You wanted to know what biaxial strain in the (100) plane brings the volume per atom of GaInSbP (Pmm2) to 26.8 Å³, give or take 0.1 Å³. I ran PBEsol calculations in Quantum ESPRESSO 7.5 to find out. We can run at -2.4, -1.2, 0, +1.2 and +2.4 %, but not at anything in between or beyond those.

At -2.4 %, the starting point, the result was 26.0 Å³. Because stretching a crystal usually gives it more volume, a value that is too low tells you which side of the range to search. I therefore went to -1.2 % and got 26.4 Å³. A straight line through the last two runs reaches the target at about 0.0 %. The nearest available setting is 0 %, which gave 26.8 Å³. That falls within the tolerance, so no further runs were needed.